To find the strain along [010] under uniaxial stress at which the density of states near the Fermi level of Co2NiPtSi4 (Pm) comes to 0.278 states/eV per atom within 0.004 states/eV per atom, we ran PBEsol calculations in SIESTA 5.4.2. Before these calculations, all structures had already been relaxed with r2SCAN. The possible settings were -2.4, -1.2, 0, +1.2 and +2.4 %, and runs were restricted to these.

A first run was made at 0 % and gave 0.257 states/eV per atom.

The value fell short of the target. To find the direction, we added a run at +2.4 % and obtained 0.210 states/eV per atom.

A linear estimate from the last two runs gave about -1.1 %. At -1.2 %, the nearest available setting, the result was 0.278 states/eV per atom.

It lay within the tolerance, and the search stopped there.

The following table lists the runs in the order in which they were done.

| strain (%) | DOS within 0.2 eV of the Fermi level (states/eV per atom) |
|---|---|
| 0 | 0.257 |
| 2.4 | 0.210 |
| -1.2 | 0.278 |